# The lattice parameter b of WMoSb2P2 (Cm) as a function of share of Sb replaced by Te

Using PET-MAD-S 1.6 in UPET, we look for the share of Sb replaced by Te at which WMoSb2P2 (Cm) reaches a lattice parameter b of 3.2999 Å, allowing a deviation of 0.0008 Å. We cannot choose the setting freely, because runs are possible only at 0, 8.33, 12.5 and 25 %.

The first run, at 8.33 %, gives 3.2978 Å. Too low, then. To learn which way to go, a second run is made at 0 %, and it gives 3.2937 Å. From a straight line through the two latest points, the target should lie near 12.6 %. The closest setting available, 12.5 %, yields 3.2997 Å. Since this lies within the tolerance, no further runs are needed. In total the search took three runs.

The table below lists every run described above, in the order in which it was made.

| share replaced (%) | b (Å) |
|---|---|
| 8.33 | 3.2978 |
| 0 | 3.2937 |
| 12.5 | 3.2997 |